We calculate the maximum atomic spin moment of 11 crystals of space group Cmmm one by one with PBEsol in GPAW 26.7.0 until one reaches 2.4 μB within 0.1 μB. For the structures, we rely on a prior relaxation with PBE.

The table below collects the density of states near the Fermi level of every candidate from earlier calculations.

\begin{tabular}{lr}
\hline
candidate & DOS within 0.2 eV of the Fermi level (states/eV per atom) \\
\hline
CoNiCu2 & 1.26 \\
Fe4Co3Pt & 0.99 \\
Fe5Pt2Ru & 1.39 \\
Fe3Co & 0.85 \\
TiVO4 & 0.48 \\
Fe4Co3Ni & 1.01 \\
Ga3Ru5 & 0.74 \\
Mn2Co2N & 0.73 \\
Mn2Ni2N & 0.76 \\
TaVO4 & 0.54 \\
Fe5Pt2Os & 1.22 \\
\hline
\end{tabular}

Earlier results for crystals of space group Cmmm show that those with a higher density of states near the Fermi level mostly have a larger maximum atomic spin moment. This guides the choice of candidates.

The first candidate is Fe5Pt2Os, and its maximum atomic spin moment comes out as 2.6 μB. We continue with Fe4Co3Ni, whose density of states near the Fermi level is lower at 1.01 states/eV per atom, because the last result is too high. This yields 2.7 μB. For Fe4Co3Ni, the result departs from the target despite the rule of thumb. The density of states near the Fermi level alone does not determine the outcome. To bring the result down, we take a crystal with a lower density of states near the Fermi level, namely Fe4Co3Pt at 0.99 states/eV per atom. Its result is 2.8 μB. The result for Fe4Co3Pt moves away from the target, against the rule of thumb, so the density of states near the Fermi level does not decide the matter on its own. We continue with Fe3Co, whose density of states near the Fermi level is lower at 0.85 states/eV per atom, because the last result is too high. This yields 2.4 μB. The result matches the target within the tolerance, which identifies this crystal as the one sought.